In this example, runs with r2SCAN+D3(BJ)-ATM in the unnamed plane-wave code are made at different settings of biaxial strain in the (010) plane until the mean nearest-neighbour distance of Li3PO4 (Pnma) lies within 0.0008 Å of 1.6853 Å. The admissible settings are 0, +1, +2 and +3 %, and no values between them are computed.

A first calculation at 0 % gives 1.6794 Å.
So far the value is too low. It is known that stretching a crystal usually moves its atoms apart. The search therefore moves to +2 %, with the result 1.6876 Å.
A linear estimate gives about +1.4 %. The next run uses the nearest available setting, +1 %, and yields 1.6834 Å.
The target of 1.6853 Å falls between the results of two adjacent settings, +1 % and +2 %. Both miss the tolerance. The nearer result belongs to +1 % and is 1.6834 Å. On a straight line between the two results, the target is reached at about +1.5 %.